The task is to find the biaxial strain in the (001) plane at which Ge4TeSeS2 (Pm) has a band gap of 1.39 eV, to within 0.02 eV. The calculations use GLLB-SC in GPAW. Before these calculations, the structures had been relaxed with rev-vdW-DF2, which is not the method used for the values here. The available settings are -1, 0, +1 and +2 %, and no others can be used for a run.

The first run, at 0 %, gives 1.11 eV. Since the result is too low and one run gives no direction, we add a run at +1 %. It gives 1.33 eV. That step helped but did not reach the target, so we continue to +2 % and get 1.39 eV. With this, we are within the tolerance of the target, and no further runs are needed.